Finding a crystal with a given ionisation energy among films with (110) faces

Calculations with r2SCAN in GPAW were used to find, among 12 films with (110) faces, one whose ionisation energy is 6.8 eV, within 0.1 eV. One candidate was calculated at a time. The crystal structures had been relaxed with PBE before these calculations were made. Listed below is the band gap of each candidate, taken from earlier calculations.

```
candidate       crystal structure                     film  band gap (eV)
SiGe(110)             zinc blende          7.9 Å, H-capped            1.5
GeSn(110)             zinc blende         11.0 Å, H-capped            0.6
BN(110)               zinc blende                   16.6 Å            3.1
KBH4(110)                   F-43m                    9.4 Å            6.1
GaCuTe2(110)                I-42d                    6.5 Å            0.7
In2SbP(110)                     –   8 Å, Sb at the surface            0.9
Ga5Sb2As3(110)                  –  10 Å, Sb at the surface            0.6
CsH(110)                CsCl type                   10.9 Å            2.6
BeS(110)              zinc blende                   12.1 Å            3.2
CsI(110)                CsCl type                   16.5 Å            4.1
SiSe2(110)                  I-42d                    6.0 Å            2.1
AlAs(110)             zinc blende                    4.1 Å            2.3
```

Earlier results for films with (110) faces show that those with a larger band gap mostly have a higher ionisation energy, and this was used to guide the choice of candidates.

A value of 3.0 eV was obtained for CsH(110), the first candidate.

To bring the result up, KBH4(110) was taken next, as its band gap of 6.1 eV is larger. It gave 6.8 eV.

With this value the target of 6.8 eV is reached within the tolerance, and this crystal was taken as the answer after two runs.